Our question: among 15 crystals that contain aluminium, which one has a formation energy of −0.2183 eV/atom, to within 0.0500 eV/atom? Each candidate is calculated separately with PET-OMAD-S+D3(BJ) in UPET. Before we start, it helps to look at the mean nearest-neighbour distance of each candidate, which is known from earlier calculations.

```
candidate              mean nearest-neighbour distance (Å)
Al5GaSb2P4 (Cm)                                     2.3918
YScAlN3 (P3m1)                                      2.1897
InAlSb2 (Pmc2_1)                                    2.6705
Al2In4B2Sb3As5 (Amm2)                               2.3470
Sc2AlGaB2N6 (Cm)                                    1.7339
Al2BAs3 (P3m1)                                      2.2481
AlGaIn4N6 (Pc)                                      2.0146
AlBPN (P-6m2)                                       1.8230
HgAl2Se4 (I-4)                                      2.4222
Al4Se3S3 (P2/m)                                     2.3840
Al2GaSb2As (I-4m2)                                  2.5395
Al4SbAs3 (R3m)                                      2.4562
Y2Al5InN8 (R-3m)                                    2.1194
Al4Sb3As (P-43m)                                    2.5348
Al3Ga2InAs3P3 (Cm)                                  2.3782
```

Earlier results for crystals that contain aluminium show that those with a larger mean nearest-neighbour distance mostly have a higher formation energy. We can use this to guide our choice. First up is Al4Se3S3, for which we obtain −0.9578 eV/atom. The result is below the target. Following the rule of thumb, we move to a larger mean nearest-neighbour distance and choose InAlSb2 (2.6705 Å), which gives −0.0029 eV/atom. If the mean nearest-neighbour distance and the result were linked by a straight line, the target would sit at about 2.6059 Å. We choose Al2GaSb2As, whose mean nearest-neighbour distance of 2.5395 Å is closest, and get −0.1282 eV/atom. A linear estimate from the last two results suggests a mean nearest-neighbour distance of about 2.4453 Å. Among the crystals still left, Al4SbAs3 is nearest, at 2.4562 Å. Its result is −0.2523 eV/atom. This is within the tolerance of the target, so this crystal is the one we were looking for.